The question addressed here is at which strain along [11-20] under uniaxial stress the density of LaCeBr6 (P-6) comes to 4.947 g/cm³, allowing a deviation of 0.005 g/cm³. Calculations with PBE, run in GPAW 26.7.0, are used to answer it. Because runs are possible only at -2, -1, 0, +1 and +2 %, any setting outside this list lies beyond what the data set can address.

The initial run is made at 0 % and gives 4.910 g/cm³.

The result up to here was too low. Given that stretching a crystal usually lowers its density, the appropriate next setting was −1 %, and it gave 4.936 g/cm³.

That step moved toward the target without reaching it. Going further in the same direction, the run at −2 % gives 4.960 g/cm³.

Although the target of 4.947 g/cm³ lies between the results of −2 % and −1 %, which are neighbours among the available settings, neither result is within the tolerance, so no setting was found. Of the two, −1 % is closer, at 4.936 g/cm³, and a straight line through both results reaches the target near −1.5 %.